# Adjusting the net spin moment per atom of TiMnRhGe (F-43m) by varying the thickness of a film with (110) faces

The aim of this experiment is to find the thickness of a film with (110) faces at which TiMnRhGe (F-43m) has a net spin moment per atom of 0.247 μB, with a tolerance of 0.010 μB. The runs use PBEsol in the unnamed plane-wave code. The possible settings for a run are limited to 6.3, 8.4, 10.5 and 12.6 Å, so the answer has to be found among these values.

Run 1 is made at 8.4 Å. It gives 0.300 μB.

The value lies above the target, and a single point does not tell the direction, so we try 10.5 Å next and obtain 0.245 μB. The deviation from the target is now within the tolerance. The search therefore ends after two runs.